Here is our question. At which pressure does the minimum direct gap of AlAgSe2 (I-42d) reach 2.408 eV, within 0.005 eV? We answer it with HSE06 calculations in the unnamed code. The crystal structures were relaxed before these calculations. This was done with another method, r2SCAN. Only the following settings can be chosen for a run: 0, 0.5, 1, 1.5 and 2 GPa.

The first run is at 0 GPa. It gives 2.312 eV.

A result that is too low at the outermost setting leaves only one direction open. The subsequent run therefore used 0.5 GPa, for which the value was 2.337 eV.

Draw a straight line through the last two runs. It reaches the target at about 1.92 GPa. The nearest available setting is 2 GPa, which gives 2.410 eV.

We have hit the target within the tolerance. The search is over.